This search looked for the pressure at which Zn (hcp) had a density of 8.28 g/cm³, within 0.03 g/cm³. All runs used vdW-DF-cx in SIESTA 5.4.2. The available settings were 0, 2, 4, 6 and 8 GPa, and no runs were made at other values.

The search began with a run at 0 GPa and a result of 7.87 g/cm³. The result was too low, and it is known that pressure raises the density. The search therefore moved to 4 GPa, which gave 8.15 g/cm³.

Drawing a straight line through the last two results gave about 5.9 GPa for the target. The run at 6 GPa, the nearest possible setting, gave 8.30 g/cm³. This was within the tolerance, and the search ended there.